To find the strain along [0001] under uniaxial stress for which the density of Ga2O3 (R-3c) is 5.969 g/cm³ (within 0.006 g/cm³), I ran a series of GFN1-xTB calculations in tblite. Only -1.2, 0, +1.2 and +2.4 % can be used as settings.

Starting at +1.2 %, I obtain 5.934 g/cm³.
The value so far is too low. Since stretching a crystal usually lowers its density, I moved to 0 %, which gave 5.973 g/cm³.
This meets the target: at 0 %, the value is 5.973 g/cm³.
An interpolation between the runs places exactly 5.969 g/cm³ at about +0.12 %.